**Biaxial strain in the (0001) plane as a control on the minimum direct gap of CdTe (wurtzite)**

The task is to find the biaxial strain in the (0001) plane at which the minimum direct gap of CdTe (wurtzite) reaches 1.086 eV, within 0.010 eV, using HSE06@PBE calculations in GPAW 26.7.0. Relaxation of the crystal structures had been done beforehand with PBE. Runs are possible at 0, +1, +2 and +3 % only, so the answer has to be one of these settings.

The first run, at 0 %, gives 1.289 eV. Starting at the edge of the range produced a result that was too high. The search therefore continues on the one remaining side with +1 %, for which the calculation gives 1.257 eV.

The last step went the right way but not far enough, so the next run is at +2 %, further on. It gives 1.173 eV. Drawing a straight line through the last two results puts the target at about +3.0 %. Of the available settings, +3 % is nearest, and it gives 1.090 eV. With 1.090 eV at +3 %, the target is met after four runs.

The complete set of runs, in the order in which they were made, is given in the table below.

| strain (%) | minimum direct gap (eV) |
|---|---|
| 0 | 1.289 |
| 1 | 1.257 |
| 2 | 1.173 |
| 3 | 1.090 |